# Finding the biaxial strain in the (0001) plane that gives HgGeO3 (R32) the wanted volume per atom

We looked for the biaxial strain in the (0001) plane at which the volume per atom of HgGeO3 (R32) comes to 11.247 Å³, give or take 0.020 Å³. All runs were done with PET-MAD-S 1.6 in UPET. Keep in mind that results exist only at -3, -2, -1 and 0 %.

The first run, at 0 %, gives 11.685 Å³. The value so far is too high. Since stretching a crystal usually gives it more volume, the next setting to try is -2 %, which gives 11.386 Å³. From the last two runs, a linear estimate gives roughly -2.9 %. The next run is at -3 %, the nearest available, and gives 11.256 Å³. This lands within the tolerance around the target of 11.247 Å³, so no further runs are needed.